### Search among crystals of three elements for a target mean nearest-neighbour distance

The question addressed was which of 17 crystals of three elements would have a mean nearest-neighbour distance of 1.906 Å with a tolerance of 0.040 Å. Calculations with MACE-MPA-0 in MACE 0.3.16 were performed on one candidate at a time. The following table gives the mean atomic mass of each candidate, which was known before the search began.

```
candidate           mean atomic mass (u)
Ta3VO10 (Pm)                          54
PdWGe (P-62m)                        121
Zn4PbSe5 (I4/mmm)                     86
MnNiF6 (R-3)                          28
Al2NiPt (Pmn2_1)                      77
Na3YBr6 (Fm-3m)                       64
Co2NiPt (C2/m)                        93
Ti4CN (I-4m2)                         36
SiGe3O8 (P3)                          31
NbAl2Ga (I-4m2)                       54
TiAl3O6 (R3)                          22
Ga2SiS (I-42d)                        50
Cr3SiP (P-42_1m)                      43
SnPb5O8 (P4_22_12)                    92
Fe2S3O12 (R-3)                        24
Cd5HgS6 (P-3m1)                       80
GaInAs2 (Pmn2_1)                      84
```

The choice of candidates was guided by earlier results for crystals of three elements, in which the mean nearest-neighbour distance was mostly larger where the mean atomic mass was higher.

Na3YBr6 was calculated first, and its mean nearest-neighbour distance was found to be 3.034 Å. To lower the result, a candidate with a lower mean atomic mass was selected, namely TiAl3O6 (22 u). It gave 1.885 Å. The crystal was therefore the one sought, and the search concluded.